Out of 11 sheets that contain sulfur, which one has a band gap of 2.098 eV (within 0.070 eV)? To find out, we calculated the band gap for the candidates one after the other, using PBE+D3(BJ) in SIESTA.

Here are the mean nearest-neighbour distances of all the candidates, as found in earlier calculations.

```
candidate	form	mean nearest-neighbour distance (Å)
GeSeS	4 layers	2.5065
Sn3Se5S	single layer	2.6951
Al2SeS	single layer	2.4015
BiSbTe2S	turned 180°, Te over Te	2.9533
Bi3SbS6	single layer	2.7587
ZnCdP2S6	single layer	2.1814
SnS2	single layer	2.6099
Bi2Te2S	single layer	3.0276
BiSbS3	single layer	2.7136
GaS	single layer	2.3667
Ga2SeS	single layer	2.4326
```

Earlier results for sheets that contain sulfur show that those with a larger mean nearest-neighbour distance mostly have a smaller band gap. We used this to guide which candidate to try. First we calculated Sn3Se5S: 0.872 eV. This is lower than we want, so we went to Al2SeS, whose mean nearest-neighbour distance of 2.4015 Å is smaller. We get 2.065 eV. That is close enough, so this is the one.